**Searching lutetium-doped crystals for a target change in volume per atom**

Task: among 15 lutetium-doped crystals, find one with a change in volume per atom of 0.81 %, within 0.20 %. I compute one candidate at a time, using PET-OMat-S in UPET. From previous calculations, the candidates have the following distances to the site's neighbours:

| candidate | crystal structure | defect | mean distance to neighbours (Å) |
|---|---|---|---|
| ZrPtGe | half-Heusler | Lu-doped, cell of 24 atoms | 2.760 |
| YAuGe | P6_3mc | Lu-doped, cell of 24 atoms | 3.227 |
| ScZr3Co8 | R3m | Lu-doped, cell of 48 atoms | 2.911 |
| Ba3MoO6 | C2/m | Lu-doped, cell of 40 atoms | 2.265 |
| LaYAl2O6 | R32 | Lu-doped, cell of 40 atoms | 2.236 |
| LaInPd2 | P6_3/mmc | Lu-doped, cell of 32 atoms | 3.028 |
| Y3Ge5 | P-62c | Lu-doped, cell of 32 atoms | 3.111 |
| CeMo2Si2C | Cmmm | Lu-doped, +1% biaxial strain in the (110) plane, cell of 24 atoms | 2.605 |
| BaLa2MnS5 | I4/mcm | Lu-doped, cell of 36 atoms | 2.921 |
| ScSbO4 | I-4 | Lu-doped, cell of 48 atoms | 2.063 |
| Zr3HfO8 | Amm2 | Lu-doped, cell of 24 atoms | 2.227 |
| LaAl2Ge2 | P-3m1 | Lu-doped, cell of 30 atoms | 3.022 |
| LiNbO3 | R3c | Lu-doped, cell of 40 atoms | 2.191 |
| TiPtGe | half-Heusler | Lu-doped, cell of 24 atoms | 2.714 |
| LaY3Se4 | Pm-3m | Lu-doped, cell of 32 atoms | 2.797 |

My choice follows earlier results for lutetium-doped crystals, in which the change in volume per atom is mostly smaller where the distance to the site's neighbours is larger.

I start with Lu-doped LaYAl2O6. Its change in volume per atom comes out at −0.30 %. Below target. The next choice is Lu-doped ScSbO4, with a smaller distance to the site's neighbours of 2.063 Å, giving 1.02 %. Linear estimate: the target lies near a distance to the site's neighbours of 2.091 Å. The closest remaining candidate is Lu-doped LiNbO3 (2.191 Å), which gives 2.90 %. Lu-doped LiNbO3 went the wrong way, contrary to the rule of thumb. The distance to the site's neighbours does not decide everything. The search goes on. Since the result lies above the target, the next candidate should have a larger distance to the site's neighbours. The choice is Lu-doped Zr3HfO8 (2.227 Å), giving 0.86 %. This crystal meets the target. Done after four runs.